# Searching among crystals that contain antimony for a crystal with a prescribed volume per atom

We search 10 crystals that contain antimony for a crystal with a volume per atom of 11.35 Å³, accepting deviations up to 0.50 Å³. Each candidate is calculated separately with PBEsol in VASP 6.6.1.

Already available for every candidate is the mean atomic mass, listed in the following table.

| candidate | structure | mean atomic mass (u) |
|---|---|---|
| Pb5Sb | R32 | 193 |
| AlGaIn2SbP3 | Pmm2 | 68 |
| MgSb2O6 | P4_2/mnm | 40 |
| Mg4Sb2Se | P4/mmm | 60 |
| Ga6InSb5N2 | R3m | 84 |
| Al3InSb3N | R3m | 72 |
| IrSbSe | Pca2_1 | 131 |
| VSb3N5 | Cm | 54 |
| Ga6Sb3AsP2 | Pm | 77 |
| GaSbTe2Se | Imm2 | 105 |

The choice of candidate follows a trend seen in earlier results for crystals that contain antimony: where the mean atomic mass is higher, the volume per atom is mostly larger as well.

The first candidate is Al3InSb3N, for which the volume per atom comes out as 24.26 Å³. This is too high, so the next candidate should have a lower mean atomic mass. We choose MgSb2O6, whose mean atomic mass is 40 u, and obtain 11.33 Å³. That agrees with the target of 11.35 Å³ closely enough, so this is the crystal in question, and the search stops.